Among 11 crystals that contain nitrogen, I searched for one with a band gap of 4.489 eV, within 0.200 eV. The calculations used PBE+D3 in ABINIT 10.8.3, one candidate per run. The structures were not relaxed with the method used here. That step was done with PBE. This table lists the known mean atomic mass of every candidate.

```
candidate    structure  mean atomic mass (u)
BaNa2MgN2O8        P-3                  26.0
CdSiN2            P3m1                  42.1
Ga3InN4           P3m1                  47.5
MgSnN2            P3m1                  42.8
Al2GaN3           P3m1                  27.6
MgSiN2            P3m1                  20.1
SiGe3N4O2           P1                  33.4
ZnSiN2            P3m1                  30.4
BaNa2MgPNO8         P3                  27.2
AlN           wurtzite                  20.5
AlGaIn2N4           Pm                  47.8
```

Among crystals that contain nitrogen, a higher mean atomic mass mostly goes with a smaller band gap. That is what earlier results show. It guided my choice here.

AlGaIn2N4 came first. Its band gap is 0.840 eV. The value is too low. Next came BaNa2MgPNO8, with a lower mean atomic mass of 27.2 u. That gives 4.431 eV. BaNa2MgPNO8 reaches 4.431 eV, close enough to 4.489 eV. It took two runs in total.